## Biaxial strain in the (001) plane and the mean nearest-neighbour distance of VAg3O4 (C2/c)

At which biaxial strain in the (001) plane does the mean nearest-neighbour distance of VAg3O4 (C2/c) reach 1.906 Å, within 0.001 Å? PBEsol calculations in VASP are used to find out. Runs are available only at -1.5, 0, +1.5 and +3 %.

A first calculation at 0 % yields 1.899 Å. The value falls short of the target. With a single point the direction is unknown, so the next run is at -1.5 %, giving 1.906 Å. The search is complete after two runs, since this value is within the tolerance.